**Dependence of the mean nearest-neighbour distance of B2PN (Amm2) on strain along [100] under uniaxial stress**

This entry determines the strain along [100] under uniaxial stress at which the mean nearest-neighbour distance of B2PN (Amm2) reaches 1.542 Å, within 0.001 Å, using r2SCAN+rVV10 calculations in VASP. Of all possible settings, only -4.5, -3, -1.5 and 0 % are covered by calculations.

The first run, at 0 %, gives 1.561 Å. So far the result is too high, and stretching a crystal usually moves its atoms apart. The search therefore moves to −3 %, which gives 1.548 Å. Drawing a straight line through the two latest results puts the target near −4.4 %. At −4.5 %, the nearest setting, the result is 1.542 Å. The search is complete after three runs, since the result lies within the tolerance.